This section describes a search for the pressure that brings the lattice parameter c of SrZrO3 (P4mm) to 4.156 Å, within 0.005 Å. All runs use PET-OMat-S in UPET. Runs can be carried out at 0, 3, 6 and 9 GPa only.

The first run, at 0 GPa, gives 4.231 Å. The present value is too high. As pressure usually shortens the lattice parameters, the appropriate next setting is 3 GPa. The calculation at this setting gives 4.188 Å. From the last two points, a linear estimate puts the target at roughly 5.2 GPa. Using 6 GPa, the nearest available setting, the calculation gives 4.154 Å. This is sufficiently close to 4.156 Å, and the search concludes at this point.